## A search of crystals that contain yttrium for a given band gap

The search covers 11 crystals that contain yttrium for a band gap of 0.96 eV ± 0.20 eV. Each candidate is calculated separately with r2SCAN in VASP. Structural relaxation was done separately, with PBE, before these runs.

Each candidate's mean atomic mass is known in advance:

| candidate | mean atomic mass (u) |
|---|---|
| YTaO4 (I-4m2) | 55.64 |
| YTlSeO (Pmm2) | 97.06 |
| YTaO4 (P-4m2) | 55.64 |
| Y2Sc3InSb6 (Cm) | 96.50 |
| BaCaYBiO6 (F-43m) | 57.13 |
| LaYO3 (Pnma) | 55.16 |
| Y4P2Se3 (P-43m) | 72.72 |
| LaYRu6Sn4 (P6/mmm) | 109.09 |
| YAl2GaO6 (R3) | 30.86 |
| YScAl2N4 (Cmmm) | 30.48 |
| YScInN3 (I4mm) | 48.45 |

In earlier results for crystals that contain yttrium, the mean atomic mass and the band gap mostly move in opposite directions. A candidate with a higher mean atomic mass is therefore expected to have a smaller band gap.

Starting with LaYO3, the calculated band gap is 5.02 eV. The value is too high. LaYRu6Sn4, whose mean atomic mass is higher at 109.09 u, gives 0.00 eV. The last two results, joined by a straight line, point to a mean atomic mass of about 98.78 u. Next is YTlSeO (97.06 u): 0.78 eV. The target is met within the tolerance, and this crystal ends the search.